Search over share of In replaced by Al for a target volume per atom of InN (zinc blende)

The task is to find the share of In replaced by Al at which InN (zinc blende) has a volume per atom of 14.2 Å³, within 0.2 Å³. The calculations use PBEsol in the unnamed plane-wave code. Results can be obtained at 0, 25, 50, 75 and 100 % only.

The first run, at 100 %, gives 10.5 Å³.
At the extreme setting of the first run, the value is too low. This leaves settings on one side only. The search moves to 75 %. It gives 11.6 Å³.
By a straight line through the last two results, the target lies at about 16 %. The nearest setting available is 25 %. There the result is 14.1 Å³.
This matches the target of 14.2 Å³ within the tolerance. The search stops here.

The following table gives all runs in sequence.

```
share replaced (%)	volume per atom (Å³)
100	10.5
75	11.6
25	14.1
```